This section identifies which of 11 crystals that contain hydrogen has a minimum direct gap of 3.959 eV, within 0.200 eV. We calculated candidates one by one with HSE06 in the unnamed code. Structural relaxation had been done with PBEsol before these calculations. For each candidate, the table gives the known mean atomic mass.

| candidate | structure | mean atomic mass (u) |
|---|---|---|
| BaCaH4 | Pmn2_1 | 30 |
| AlHO2 | Pa-3 | 15 |
| Sr4AlGa3Si4H4 | P3m1 | 44 |
| KCuH2O2 | C2 | 23 |
| NaCuH2O2 | C2 | 20 |
| SrCaH4 | Pmn2_1 | 22 |
| ScHO2 | Pa-3 | 19 |
| KH2N | I-4 | 14 |
| CsPH2O4 | P2_1 | 29 |
| Cd2H2BrClO2 | P3m1 | 47 |
| InHO2 | Pa-3 | 37 |

We guided the choice by a trend seen in earlier results for crystals that contain hydrogen. Those with a higher mean atomic mass mostly show a smaller minimum direct gap.

For NaCuH2O2, the first candidate, the minimum direct gap is 4.361 eV. The result exceeds the target. KCuH2O2, with its higher mean atomic mass of 23 u, gives 4.517 eV. The result for KCuH2O2 moved away from the target, against the rule of thumb. The mean atomic mass is not all that counts. To lower the result, we chose BaCaH4, whose mean atomic mass is higher (30 u). This gives 4.085 eV. Its value matches 3.959 eV within the tolerance, so this crystal is the one we looked for.